## A screen of crystals that contain silicon by volume per atom

The target is a volume per atom of 11.3 Å³, within 0.7 Å³. There are 12 crystals that contain silicon to choose from. Candidates are calculated one by one, using PBE in VASP.

Each candidate comes with a known mean atomic mass. The values are listed here.

| candidate | structure | mean atomic mass (u) |
|---|---|---|
| SiSnPb | P3m1 | 118 |
| ZrHfSiSnO8 | Pmm2 | 45 |
| TiPdSi2 | Pmc2_1 | 53 |
| Co2PtRuSi8 | Pmm2 | 53 |
| Zr3Si3N8 | Pm | 34 |
| Si2GeSn | P-4m2 | 62 |
| PrGaCo6Si5 | P6mm | 54 |
| HoFe3Si7 | R-3c | 48 |
| Zr2VCo3Si3 | Amm2 | 55 |
| SiSn | wurtzite | 73 |
| ZrHf2Si2N5 | I4/mmm | 57 |
| HfSi4C5 | Cm | 35 |

Earlier results for crystals that contain silicon show a trend. Those with a higher mean atomic mass mostly have a larger volume per atom. This guides the choice.

Start with HoFe3Si7. The calculation gives 13.5 Å³. Too high. The next candidate needs a lower mean atomic mass. That is ZrHfSiSnO8, at 45 u. Its result is 12.3 Å³. The value is too high. The next crystal, HfSi4C5, has a lower mean atomic mass: 35 u. It gives 11.5 Å³. This is the crystal we were looking for.